**Searching among crystals with the rock-salt structure for a wanted band gap**

We search 11 crystals with the rock-salt structure for a band gap of 10.17 eV, within 0.20 eV, running G0W0@LDA in ABINIT for one candidate at a time. The crystal structures had been relaxed with r2SCAN before these calculations.

The table below gives the known mean atomic mass of every candidate.

```
candidate  mean atomic mass (u)
KI                         83.0
BaO                        76.7
RbI                       106.2
SrS                        59.8
RbBr                       82.7
ZnO                        40.7
KBr                        59.5
InCl                       75.1
KF                         29.0
KCl                        37.3
PbSe                      143.1
```

The choice is guided by earlier results for crystals with the rock-salt structure, where a higher mean atomic mass mostly went along with a smaller band gap.

The first candidate is KI, with a band gap of 6.04 eV. The result is below the target, which points to a crystal with a lower mean atomic mass. For KCl, with a mean atomic mass of 37.3 u, the value obtained is 8.12 eV. Because the result is too low, KF is calculated next. Its mean atomic mass of 29.0 u is lower, and it yields 10.18 eV. That matches the target within the tolerance. This crystal is the one we were looking for.